## A search among crystals of space group P4/mmm for a chosen formation energy

In this section I look among 9 crystals of space group P4/mmm for one whose formation energy is -1.01 eV/atom, to within 0.10 eV/atom. Each candidate was calculated in turn with PBE, using VASP 6.6.1.

Earlier calculations provide the mean nearest-neighbour distance of every candidate, and I collect them here.

| candidate | mean nearest-neighbour distance (Å) |
|---|---|
| In2TeS | 3.135 |
| Rh6SiGe | 2.672 |
| Zn2NiHg | 2.616 |
| PtRh | 2.756 |
| MnIn2Ni | 2.766 |
| SrHfTi2O6 | 2.076 |
| SrLi2TaNbO7 | 2.048 |
| LiPSe2 | 2.598 |
| TiTaCo6 | 2.544 |

Among crystals of space group P4/mmm, a larger mean nearest-neighbour distance has mostly gone together with a higher formation energy in earlier results, and I let this guide my choice.

I began with PtRh, for which the formation energy comes out as -0.01 eV/atom.

The result is above the target. Moving to a smaller mean nearest-neighbour distance, I took TiTaCo6, at 2.544 Å, which gives -0.24 eV/atom.

Too high. The next choice is therefore SrHfTi2O6, with a smaller mean nearest-neighbour distance of 2.076 Å. Its result is -2.71 eV/atom.

The search therefore ends without a match. Taken together with the rule I followed in choosing candidates, the results so far place the wanted crystal at a mean nearest-neighbour distance between 2.076 Å and 2.544 Å, yet none of the candidates I have not tried falls in that interval. The nearest result came from TiTaCo6, at -0.24 eV/atom.